Calculations with PBEsol in the unnamed plane-wave code serve to establish the biaxial strain in the plane normal to [001] at which CoBiO3 (P4mm) attains a volume per atom of 11.25 Å³, within 0.01 Å³. The available runs are restricted to the settings -3.44, -3.37, 0 and +1.69 %.

Starting at 0 %, the calculation returns 11.19 Å³. It is known that stretching a crystal usually gives it more volume. With the present value too low, the appropriate next setting is +1.69 %, and it gives 11.25 Å³. The result agrees with the target of 11.25 Å³ within the tolerance, so no further run is needed.